We search among 12 crystals that contain zirconium for one whose volume per atom equals 13.69 Å³ to within 0.20 Å³. Each candidate is calculated in turn, using OFR2 in VASP.

Each candidate's mean atomic mass, known beforehand, appears in the table that follows.

```
candidate                  mean atomic mass (u)
ZrTi2O (Cmmm)                             50.74
ZrTi2C (Cmmm)                             49.74
BaZrO3 (cubic perovskite)                 55.31
Zr4PdPt3Ge4 (P-43m)                      112.26
ZrTeO (P4/nmm)                            78.27
ZrTi2N (Cmmm)                             50.24
ZrAlAu (half-Heusler)                    105.06
Zr2TiZn (P4/mmm)                          73.92
ZrSO (P4/nmm)                             46.43
ZrHf2TiN2 (Amm2)                          87.35
ZrSeO (P4/nmm)                            62.06
ZrTe (NiAs type)                         109.41
```

For crystals that contain zirconium, earlier results suggest that the mean atomic mass and the volume per atom tend to rise together: a higher mean atomic mass mostly comes with a larger volume per atom. This guides the choice of candidates. The first candidate is Zr2TiZn, and its volume per atom comes out as 19.11 Å³. That result is too high, so a crystal with a lower mean atomic mass comes next: ZrTi2C, whose mean atomic mass is 49.74 u. It gives 15.70 Å³. Being above the target, the result points toward a lower mean atomic mass, so we calculate ZrSO (46.43 u) and find 13.56 Å³. Because this result meets the target of 13.69 Å³ within the tolerance, this crystal is the one the search was after.